The following question is considered: at which biaxial strain in the (100) plane is a strain normal to the plane of −0.643 % obtained for PdPtSiGe (P2_1/m), within 0.080 %? It is answered by calculations with r2SCAN in GPAW. The settings open to calculation are restricted to -1, -0.5, +0.5 and +1 %.

The starting point is +1 %, for which −0.885 % is found. Because the current result is too low and a crystal that is stretched in a plane usually gets thinner across it, the search proceeds to +0.5 %. The value found there is −0.468 %. No setting meets the tolerance. The settings +0.5 % and +1 % are neighbours, and their results enclose the target of −0.643 % without either coming close enough. Of the two, +0.5 % comes closest, giving −0.468 %. Interpolating linearly between them, the target would be reached at about +0.71 %.